To find a lattice parameter c of 6.8144 Å within 0.0700 Å among 11 crystals with the wurtzite structure, candidates are calculated one at a time with PBE+D3(BJ) in VASP 6.6.1.

The mean atomic mass of each candidate is already known:

```
candidate  mean atomic mass (u)
AlSb                         74
InP                          73
CuCl                         49
ZnSe                         72
HgS                         116
CuI                          95
ZnS                          49
GaN                          42
GeC                          42
BP                           21
CuBr                         72
```

Among crystals with the wurtzite structure, a higher mean atomic mass has mostly gone with a larger lattice parameter c in earlier results. The choice is guided by this. The first candidate, GeC, gives 5.3065 Å. Since the result is too low, we turn to a higher mean atomic mass and take CuI (95 u). It gives 6.9496 Å. This is too high, so a crystal with a lower mean atomic mass follows: AlSb (74 u), which gives 7.1499 Å. The result for AlSb moved away from the target, against the rule of thumb, so the mean atomic mass is not all that counts. The search continues. Being too high, the result calls for a lower mean atomic mass. ZnSe, with 72 u, gives 6.5712 Å. A higher mean atomic mass should raise the result, so InP (73 u) is calculated next, giving 6.8317 Å. This result is within tolerance of the target, so this is the crystal sought.